This search determined the pressure at which the volume per atom of NaCNO (R3m) equalled 12.8 Å³ within 0.1 Å³, using r2SCAN in VASP. Calculations could be carried out only at 0, 2.5, 5, 7.5 and 10 GPa.

Starting at 0 GPa, the calculation returned 13.8 Å³.

It was known that pressure lowers the volume per atom. As the value was too high, 2.5 GPa was chosen next, and it gave 12.8 Å³.

The result lay within the tolerance around the target of 12.8 Å³, so no further run was made.